I wanted to find the biaxial strain in the (0001) plane at which NiSe2 (CdI2 type) had an in-plane stress of 2.7 GPa, to within 0.4 GPa, and ran vdW-DF-cx calculations in SIESTA to find it. Only the settings -2.4, -1.2, +1.2 and +2.4 % were available for runs, so I could not check anything in between.

At +2.4 %, the first result was 3.8 GPa. With the result too high, I used the fact that more stretching needs more tensile stress to pick the side of the next step. +1.2 % gave 2.0 GPa. I stopped once it was clear that no setting would work. +1.2 % and +2.4 % are neighbours, and their results enclosed 2.7 GPa, but neither came within the tolerance. A straight line through the two results crosses the target at about +1.7 %. The closest actual result was 2.0 GPa, for +1.2 %.